On the biaxial strain in the (001) plane required for a prescribed volume per atom of Ir (fcc)

For Ir (fcc), the biaxial strain in the (001) plane is sought that yields a volume per atom of 14.223 Å³, with a tolerance of 0.050 Å³. Answers are obtained from PET-OMat-S calculations carried out with UPET. In the present work, only the settings -3, -1.5, 0, +1.5 and +3 % were accessible to calculation.

The first run, at +3 %, gives 15.047 Å³. The value obtained so far is too high. Since stretching a crystal usually gives it more volume, the next run used +1.5 %, which gave 14.778 Å³.

The straight line through the preceding two runs meets the target at roughly −1.6 %. At the nearest available setting, −1.5 %, the result is 14.250 Å³. This falls within the tolerance, and the search is accordingly concluded.